**Which biaxial strain in the (001) plane gives Al3NiCuRu3 (Amm2) the wanted volume per atom**

The target was a volume per atom of 13.180 Å³ for Al3NiCuRu3 (Amm2), within 0.020 Å³, reached by varying the biaxial strain in the (001) plane. The calculations used MACE-MPA-0 in MACE 0.3.16. Runs were possible only at -0.5, 0, +0.5 and +1 %.

Run 1 was made at 0 % and gave 13.135 Å³. It is known that stretching a crystal usually gives it more volume. Because the current value was too low, +0.5 % was chosen next. It gave 13.218 Å³. No setting met the tolerance. The target of 13.180 Å³ lay between the results for 0 % and +0.5 %, two neighbouring settings, but neither result came within the tolerance. The closest was +0.5 %, at 13.218 Å³. A linear interpolation between the two results reached the target at about +0.27 %.